Which of 13 sheets that contain selenium has an effective electron mass of 0.27 mₑ, within 0.03 mₑ? We calculate the effective electron mass with LDA in CP2K, one candidate at a time. Earlier calculations give the band gap for every candidate, as shown in the following table.

```
candidate           form  band gap (eV)
AlSe            2 layers           1.42
In4TeSeS2   single layer           1.33
Sc2TeSeS    single layer           0.89
InSbSe3         2 layers           0.38
Al2SeS          3 layers           1.38
Mo2SeS3     single layer           1.78
SiSeS       single layer           0.56
Al4TeSeS2   single layer           1.39
Bi2Se3          3 layers           0.32
Mo4Te4Se3S  single layer           1.30
Mo4Te4SeS3  single layer           1.10
SnSe2       single layer           0.72
BiPTe2Se    single layer           0.64
```

Earlier results for sheets that contain selenium show that those with a larger band gap mostly have a larger effective electron mass. We use this to guide the choice of the next candidate. The first candidate is Mo4Te4SeS3, with an effective electron mass of 0.93 mₑ. Since the result is above the target, we look for a smaller band gap. Bi2Se3, at 0.32 eV, gives 0.09 mₑ. From a linear estimate, a band gap of about 0.49 eV should hit the target. Of the remaining crystals, SiSeS is closest at 0.56 eV, and its result is 0.23 mₑ. The linear estimate from the last two results is a band gap of about 0.63 eV. The closest remaining candidate is BiPTe2Se, with 0.64 eV, and it yields 0.09 mₑ. For BiPTe2Se, the value moved away from the target, contrary to the rule of thumb. This shows that the band gap does not decide everything, and we continue. Since the result is below the target, we look for a larger band gap. Sc2TeSeS, at 0.89 eV, gives 0.71 mₑ. Drawing a straight line through the previous two points, the target should be near a band gap of 0.71 eV. The nearest remaining candidate is SnSe2, at 0.72 eV, which gives 0.29 mₑ. That is close enough to 0.27 mₑ, and the search among the crystals is complete.